AlInO3 (R3c): determination of the biaxial strain in the (0001) plane required for a specified minimum direct gap

We require the biaxial strain in the (0001) plane that brings the minimum direct gap of AlInO3 (R3c) to 4.722 eV (tolerance 0.020 eV). Runs were made with GPAW 26.7.0 at the GLLB-SC level. The crystal structures were relaxed beforehand with PBEsol. The settings that can be calculated are -2, -1, 0, +1 and +2 %. Values in between cannot be run.

We began at 0 %, which gives 4.624 eV.
That is too low. To establish the direction, a second run at +2 % was made, giving 4.388 eV.
A straight line through the last two runs reaches the target at about −0.8 %. The nearest available setting is −1 %, which gives 4.717 eV.
The value falls within tolerance, which concludes the search after three runs.